Among 13 crystals that contain ruthenium, the one sought has a density of 7.6 g/cm³, allowing 0.1 g/cm³. Its density is obtained candidate by candidate with LDA in VASP.

Each candidate's mean atomic mass, known beforehand, is given in the following table.

```
candidate           mean atomic mass (u)
RuP2 (Pnnm)                         54.3
Al8CuPtRu6 (Pmmm)                   67.6
RuPbAsP (P3m1)                     103.5
Ru2Bi2O7 (Fd-3m)                    66.6
NbRuCN (R3m)                        55.0
CoRuSi4 (R-3m)                      45.4
Hf2NiRuSi2 (R-3m)                   95.5
Ru2SnPbO6 (P4/mmm)                  62.4
SrCaRu2O6 (Imm2)                    42.6
TiRuPb2O6 (P4/mmm)                  65.9
Al3NiRu2 (Cmmm)                     57.0
LaRuSi3 (I4mm)                      64.8
NiRu3Si8 (Cmmm)                     48.9
```

In earlier results for crystals that contain ruthenium, crystals whose mean atomic mass is higher mostly had a higher density. The search follows this rule within the family.

1. A first calculation, for SrCaRu2O6, yields 6.3 g/cm³.
2. With the result too low, Al3NiRu2 is chosen for its higher mean atomic mass of 57.0 u. It returns 7.6 g/cm³.

After two runs, Al3NiRu2 is found to meet the target with a result of 7.6 g/cm³.